Mean nearest-neighbour distance of MgSnP2S6 (single layer) as a function of biaxial strain in its plane

The aim of this series of runs is to find the biaxial strain in its plane at which the mean nearest-neighbour distance of MgSnP2S6 (single layer) reaches 2.1948 Å, within 0.0009 Å. Each run is a PET-MAD-S 1.6 calculation in UPET 0.3.1. The settings available for runs are -1.6, -0.8, 0, +0.8 and +1.6 %, and each run uses exactly one of them.

The search begins at 0 %, where the result is 2.1852 Å. The result up to here was too low. Given that stretching a crystal usually moves its atoms apart, the appropriate next setting was +0.8 %, and it gave 2.1898 Å. From a straight line through the previous two points, the target should lie at about +1.67 %. The run at +1.6 %, the closest setting available, returns 2.1946 Å. As this lies within the tolerance of the target, the search ended at this point.

For reference, the following table gives each of these runs in the sequence in which they were performed.

| strain (%) | mean nearest-neighbour distance (Å) |
|---|---|
| 0 | 2.1852 |
| 0.8 | 2.1898 |
| 1.6 | 2.1946 |